Using PBE in the unnamed code, we look for the pressure that gives NbMoO5 (Amm2) a lattice parameter c of 12.8580 Å, within 0.0200 Å. Calculations are available only at the following settings: 0, 2, 4, 6 and 8 GPa.

At 2 GPa, the starting point, the result is 13.0201 Å.

It helps here to recall that pressure usually shortens the lattice parameters. The value obtained so far is too high, so the next run uses 6 GPa, on the side this indicates, and yields 12.8666 Å. This is close enough to the target, and no further run is needed.